Searching among crystals of space group C222 for a crystal with a chosen formation energy

Target for this search: a formation energy of -0.3314 eV/atom, within 0.0200 eV/atom, among 10 crystals of space group C222. Candidates are calculated in turn with PET-OMat-S+D3(BJ) in UPET. Earlier calculations already provide mean nearest-neighbour distance for all candidates, summarised in this table.

```
candidate	mean nearest-neighbour distance (Å)
In4CuAgAs2Te4	2.62
WMo2Si6	2.54
Al3SbAs2	2.50
Ga2InSb3	2.69
Al5InP6	2.37
Ga2InP3	2.40
AlGa2In2P5	2.41
Al5InSb6	2.68
Ga2InN3	2.00
Al5InAs6	2.47
```

For crystals of space group C222, earlier results indicate that formation energy is mostly higher where mean nearest-neighbour distance is larger. The search uses this to pick candidates.

The search begins with Ga2InN3, which gives -0.3842 eV/atom. The value lies below the target. A candidate with a larger mean nearest-neighbour distance is needed. Ga2InP3, at 2.40 Å, gives -0.3137 eV/atom. The search is complete after two runs, since this crystal meets the target.